**Selection of crystals of three elements by density**

Among 15 crystals of three elements, a crystal with a density of 2.3 g/cm³ within 0.2 g/cm³ is sought. The density is obtained for one candidate after another from PBE+D4 calculations in the unnamed plane-wave code.

The mean atomic mass of each candidate is already known and is listed below.

| candidate | structure | mean atomic mass (u) |
|---|---|---|
| Zn2TeSe | R3m | 84.3 |
| In2AsP | P-4m2 | 83.9 |
| KLiSe | P4/nmm | 41.7 |
| Ga2AsP | P-4m2 | 61.3 |
| AlB3N4 | Imm2 | 14.4 |
| MgZn2O3 | P-3m1 | 33.8 |
| In2TeSe | R3m | 109.1 |
| Ga2TeSe | R3m | 86.5 |
| GaInN2 | R-3m | 53.1 |
| Al2AsN | P3m1 | 35.7 |
| Hg2TeSe | R3m | 151.9 |
| As2SeS2 | Cm | 58.6 |
| Al2TeSe | R3m | 65.1 |
| Cd2TeSe | R3m | 107.8 |
| Al2AsP | P-4m2 | 40.0 |

The selection relies on a trend seen in earlier results for crystals of three elements: those with a higher mean atomic mass mostly have a higher density. Starting with GaInN2, the calculation yields a density of 8.0 g/cm³. With the result too high, a candidate with a lower mean atomic mass is selected, namely AlB3N4 at 14.4 u. It yields 2.4 g/cm³. This is the crystal in question, and no further candidates are examined.